We want to find the strain along [001] under uniaxial stress at which Cs2MgH2F2 (I4/mmm) attains a density of 4.231 g/cm³, to within 0.009 g/cm³. This is done with a series of calculations using PBEsol in VASP 6.6.1. The settings available for the runs are limited to -3, -1.5, 0, +1.5 and +3 %.

The search opens with a run at +3 %, and the result is 4.139 g/cm³. The result up to this point is too low. It is known that stretching a crystal usually lowers its density, so the setting has to be shifted accordingly, and with +1.5 % the calculation gives 4.188 g/cm³. Drawing a straight line through the two latest results, we expect the target near +0.2 %. We therefore run at 0 %, the closest setting available, and obtain 4.234 g/cm³. This meets the target: at 0 % the result is 4.234 g/cm³, reached after three runs in all.